Picking a crystal from crystals of space group I-4m2 by its effective electron mass

This page records a search among 13 crystals of space group I-4m2 for an effective electron mass of 0.19 mₑ (tolerance 0.02 mₑ). Calculations were done one by one with LDA in GPAW. Structure relaxation was done earlier with PBE, and I kept those structures here. Earlier calculations already give the band gap for all candidates. Here they are:

```
candidate   band gap (eV)
MgCd2Se2S            1.01
HfSi2SnO8            2.48
Al2GaAs2P            1.17
Al2GaSbAs2           0.58
BeCd2Se2S            0.95
LaScAs2O8            3.22
Mg3Te2S              1.84
ZnCd2Se2S            0.50
HfGeO4               2.66
HfSi2GeO8            1.17
Hf2SiSnO8            3.23
Cd2PbSe2S            0.85
CsRbHgPdI6           0.78
```

Earlier results for crystals of space group I-4m2 show that those with a larger band gap mostly have a larger effective electron mass. I used this to guide the choice.

I began with Hf2SiSnO8 and got 0.55 mₑ.

To bring the value down I chose Al2GaAs2P, with a smaller band gap (1.17 eV). It gives 0.10 mₑ.

A straight line through the last two results puts the target at a band gap of about 1.58 eV. The nearest candidate left is Mg3Te2S (1.84 eV), and it gives 0.20 mₑ.

That matches the target of 0.19 mₑ within the tolerance, so this crystal is the one, found after three runs.